At which share of Si replaced by Sn does TiSi3O8 (P3m1) have a mean nearest-neighbour distance of 1.74 Å, within 0.01 Å? This is determined with PBEsol calculations in the unnamed plane-wave code. Permitted settings for the runs are 0, 33.3, 66.7 and 100 %. Intermediate values are not available.

At 100 %, the result is 1.86 Å.
The first run already used a setting at the end of the range, and its value came out too high. That leaves only the settings on one side of it, so the next run uses 66.7 %. It gives 1.74 Å.
With this result inside the tolerance, the search ends. It took two runs.